## Selecting from crystals of space group P4/mmm by elastic constant C11

The question here is which of the 14 crystals of space group P4/mmm comes to an elastic constant C11 of 158.5 GPa, to within 20.0 GPa. Calculations are done one candidate at a time, with HSE06 in the unnamed code.

The table below lists the mean nearest-neighbour distance of each candidate, taken from earlier calculations.

```
candidate  mean nearest-neighbour distance (Å)
Ti2AlMo                                   2.72
TaW2Mo3                                   2.73
NiAu2Sn                                   2.79
TiAlCu2                                   2.60
Ca2Ti2O5                                  2.09
La2CuAg                                   3.23
Sr6SiGeO2                                 2.73
Ba6SiGeO2                                 2.90
Y3Zn2Cu                                   3.06
Rh2WMo                                    2.72
InSb2BrO4                                 2.32
AlCu2Mo                                   2.56
NiPd2Sn                                   2.76
NbAl5Rh4                                  2.59
```

For crystals of space group P4/mmm, earlier results link a larger mean nearest-neighbour distance to a lower elastic constant C11 in most cases, so candidates were chosen with this in mind.

AlCu2Mo is calculated first and gives 281.6 GPa.

The value is above the target, so NiPd2Sn is chosen for its larger mean nearest-neighbour distance of 2.76 Å. Its result is 236.2 GPa.

Draw a straight line through the last two results. It reaches the target near a mean nearest-neighbour distance of 3.10 Å. The closest remaining candidate is Y3Zn2Cu (3.06 Å), and it gives 96.7 GPa.

On a linear estimate the target corresponds to a mean nearest-neighbour distance of about 2.93 Å. Among those left, Ba6SiGeO2 lies closest with 2.90 Å. Its result is 81.8 GPa.

Ba6SiGeO2 did not follow the expected tendency and moved away from the target, so mean nearest-neighbour distance is only a partial guide. Further candidates follow. With the result too low, the next choice is NiAu2Sn, which has a smaller mean nearest-neighbour distance (2.79 Å). The calculation gives 162.1 GPa.

That matches 158.5 GPa closely enough, so the search stops after five runs.